# Finding the pressure that gives SiC (P3m1) a set volume per atom

Task: find the pressure at which the volume per atom of SiC (P3m1) reaches 9.723 Å³ within 0.030 Å³, using r2SCAN calculations in VASP. Runs are possible only at 0, 5, 10 and 15 GPa.

The first run, at 0 GPa, gives 10.324 Å³. Because pressure lowers the volume per atom, a value that is too high calls for 5 GPa. Result: 10.108 Å³. The last two runs, joined by a straight line, point to about 13.9 GPa. At 15 GPa, the closest available, the result is 9.733 Å³. The result is close enough to 9.723 Å³, so the search is complete after three runs.